At which biaxial strain in the (0001) plane does the mean nearest-neighbour distance of ScGa2InO6 (R3) come to 1.991 Å, within 0.001 Å? This question is answered here with PET-OMat-S calculations in UPET. Only the settings -3, -2, -1 and 0 % were available for the runs.

At 0 %, the first calculation gives 2.000 Å. It is known that stretching a crystal usually moves its atoms apart. As the current value was too high, this pointed towards -2 %, and that run returned 1.981 Å. Drawing a straight line through the last two results, the target would be reached at about -0.9 %. The closest setting available is -1 %, and it gives 1.991 Å. Since this result lies within the tolerance, the search was complete after three runs.